We require the strain along [001] under uniaxial stress that brings the transverse strain of NbNi3 (I4/mmm) to 0.74 % (tolerance 0.07 %). Runs were made with UPET at the PET-OMat-S level. For this study, calculations are possible at -2, -1, +1 and +2 % and at no other setting.

We began at +2 %, which gives -0.65 %.
It is known that a crystal that is stretched in one direction usually shrinks across it. As the present value is too low, the next run uses -1 %, which returns 0.39 %.
Drawing a straight line through the two most recent results puts the target near -2.0 %. At -2 %, the closest available setting, the result is 0.77 %.
That lies within tolerance, and no further runs are needed.